Among 15 crystals of space group Cmc2_1, we look for a band gap of 1.558 eV, with a tolerance of 0.200 eV. The band gap is calculated with HSE06 in the unnamed code, one crystal after another.

Earlier calculations give the mean nearest-neighbour distance for every candidate, as listed here.

\begin{tabular}{lr}
\hline
candidate & mean nearest-neighbour distance (Å) \\
\hline
Ag2SnTe2Se & 2.6872 \\
Sr2ZnAsP & 2.7316 \\
Ag2SiSe3 & 2.3849 \\
Ge2Sb2O & 2.1526 \\
Ag2SnSeS2 & 2.4659 \\
LuTaO4 & 1.9887 \\
Sr2MgSb2 & 3.0499 \\
LaTaO4 & 2.0188 \\
MgZrTiO5 & 1.9390 \\
Cu2SiS3 & 2.1745 \\
Ga3PN2 & 2.0310 \\
TaZn2N3 & 1.9578 \\
MoP2 & 2.2563 \\
YTaO4 & 1.9933 \\
WP2 & 2.2580 \\
\hline
\end{tabular}

The choice is guided by a trend seen in earlier results for crystals of space group Cmc2_1: a larger mean nearest-neighbour distance mostly means a smaller band gap.

1. The first candidate is Ag2SnSeS2, and its band gap comes out as 1.136 eV.
2. That falls short. A crystal with a smaller mean nearest-neighbour distance is next, namely Ag2SiSe3 at 2.3849 Å, giving 1.571 eV.

So this is the crystal that matches the target of 1.558 eV, and the search ends.